Which of the crystals that contain scandium has the formation energy we want

Among 12 crystals that contain scandium, is there one whose formation energy comes to −1.36 eV/atom, within 0.10 eV/atom? The formation energy of each candidate is worked out in turn, using r2SCAN in the unnamed code.

Earlier calculations already give the mean nearest-neighbour distance of each candidate, as the table below shows.

| candidate | mean nearest-neighbour distance (Å) |
|---|---|
| ScInN2 (C2/m) | 2.264 |
| ScAgS2 (P-42_1m) | 2.551 |
| Mg2Sc6C (Fm-3m) | 2.478 |
| YSc3O6 (Pmn2_1) | 2.123 |
| La2ScAlO6 (R-3) | 2.032 |
| ScCdGe (P6_3mc) | 2.796 |
| Ca2Sc2O5 (Ima2) | 2.062 |
| Sc4AlInN6 (C2/m) | 2.184 |
| Sc4PdPt3Sb4 (P-43m) | 2.744 |
| Sc5GaN6 (C2/m) | 2.211 |
| BaSc2HfO6 (R32) | 2.057 |
| ScTaVAlO8 (I-4) | 1.843 |

Among crystals that contain scandium, a larger mean nearest-neighbour distance has usually gone hand in hand with a higher formation energy. That pattern steers the search. For La2ScAlO6, the first crystal calculated, the formation energy is −3.71 eV/atom. Too low, so we turn to a larger mean nearest-neighbour distance, choosing ScAgS2 (2.551 Å), which gives −1.41 eV/atom. This is the crystal being sought, so the search ends here.